The formation energy is to be −0.43 eV/atom, within 0.10 eV/atom, for one of 12 crystals that contain titanium. Candidates are calculated singly with r2SCAN, using the unnamed plane-wave code.

We begin with the volume per atom of each candidate, known from earlier calculations.

```
candidate   structure  volume per atom (Å³)
HfTiSi2Ge2       F222                 15.88
TiNbAlC         P-6m2                 14.15
TiPt8          I4/mmm                 15.15
Ba3HfTi2O9       P4mm                 13.40
Ti2CuAg          P4mm                 15.47
BaSrHfTiO6       Pmmm                 13.29
TiNb2CN2           Pm                 11.35
Zr2HfTiN4       I-4m2                 11.38
TiSiO4          I-4m2                 10.01
Cs2TiI5Br        I4mm                 42.69
Ti2CuAg        P4/mmm                 15.44
HfTi2TaO8          Pm                 11.41
```

We are guided by earlier results for crystals that contain titanium: where the volume per atom is larger, the formation energy is mostly higher as well.

First, Zr2HfTiN4: −1.89 eV/atom.

Too low. We therefore take HfTiSi2Ge2, whose volume per atom is larger (15.88 Å³), and obtain −0.42 eV/atom.

We have found the crystal matching −0.43 eV/atom, after two runs.